## Screening crystals that contain oxygen for a target density

Which of 9 crystals that contain oxygen has a density of 8.024 g/cm³, within 0.200 g/cm³? The candidates were calculated one at a time with PBEsol in VASP to answer this. The mean atomic mass, already known for each candidate, is listed in the following table.

| candidate | mean atomic mass (u) |
|---|---|
| VWO5 (I4mm) | 44.97 |
| Al3InP2O10 (P1) | 26.11 |
| NbSO (Cmmm) | 46.99 |
| TaBiO4 (I4_1/a) | 75.65 |
| ReWO6 (Fm-3m) | 58.26 |
| V2O3 (R-3m) | 29.98 |
| Ca2ScVO6 (I4/m) | 27.20 |
| Sc2CuO4 (I4/mmm) | 31.06 |
| Na4VO4 (I-4) | 22.99 |

For crystals that contain oxygen, previous results indicate that the density is mostly higher when the mean atomic mass is higher, and the search made use of this.

The search begins with NbSO, which gives a density of 5.150 g/cm³. Since the result lies below the target, the next candidate has a higher mean atomic mass. It is TaBiO4, at 75.65 u, and it gives 9.516 g/cm³. Since the result lies above the target, the next candidate has a lower mean atomic mass. It is ReWO6, at 58.26 u, and it gives 7.125 g/cm³. No untried candidate lies in the range where the search now points. The results so far, read together with the guiding rule, indicate a mean atomic mass between 58.26 u and 75.65 u for the wanted crystal, and every candidate not yet computed lies outside it. The search therefore concludes here, with ReWO6 at 7.125 g/cm³ as the closest result.